**Tuning the volume per atom of Pd8Mo (I4/mmm) by biaxial strain in the (001) plane**

At which biaxial strain in the (001) plane does the volume per atom of Pd8Mo (I4/mmm) reach 14.88 Å³, within 0.02 Å³? Calculations with HSE06 in the unnamed code answer the question. Calculations are available only at -1.5, -0.75, 0, +0.75 and +1.5 %.

The calculation at 0 %, the first in the series, gives 14.79 Å³. The value found up to this point is too low. Stretching a crystal usually gives it more volume, so the search moves to +1.5 %, where the result is 14.94 Å³. On a straight line through the last two runs, the target falls at roughly +0.90 %. The next run is therefore at +0.75 %, which gives 14.87 Å³. Since the value is now within the tolerance, no further runs are needed. The search took three runs in all.